**Finding the biaxial strain in the (001) plane that gives CoGe2 (Cmce) a chosen mean nearest-neighbour distance**

The question here is at which biaxial strain in the (001) plane the mean nearest-neighbour distance of CoGe2 (Cmce) reaches 2.4308 Å, within 0.0006 Å. We answer it with PET-MAD-S 1.6 calculations in UPET. The available settings are limited to -0.5, 0, +0.5 and +1 %.

The first run, at 0 %, gives 2.4354 Å. Our current value is too high, and stretching a crystal usually moves its atoms apart. The search therefore moves to -0.5 %, which gives 2.4311 Å. The result falls within the tolerance, so the search is finished after two runs.